# Finding the biaxial strain in the (0001) plane at which Ga4InN5 (R3m) reaches a given volume per atom

Using PBEsol in SIESTA, we search for the biaxial strain in the (0001) plane at which the volume per atom of Ga4InN5 (R3m) lies within 0.06 Å³ of 11.89 Å³. Only the settings -3, -1.5, 0, +1.5 and +3 % are open to calculation, so the search proceeds over this list alone.

A first calculation at 0 % yields 12.34 Å³. At this stage the value is too high. It is known that stretching a crystal usually gives it more volume, and so the setting −1.5 % should bring the value closer to the target. The run gives 12.06 Å³.

A straight line through the last two runs reaches the target at about −2.4 %. The nearest available setting is −3 %, and it gives 11.78 Å³. Both neighbouring settings, −3 % and −1.5 %, miss the target of 11.89 Å³, one from each side, and neither comes within the tolerance. We therefore take the closer, −3 %, with 11.78 Å³. A linear estimate between the two results suggests that the target would be met at about −2.4 %, a setting not among those available.

The table below lists all the runs described above, in the order in which they were made.

```
strain (%)  volume per atom (Å³)
0                          12.34
−1.5                       12.06
−3                         11.78
```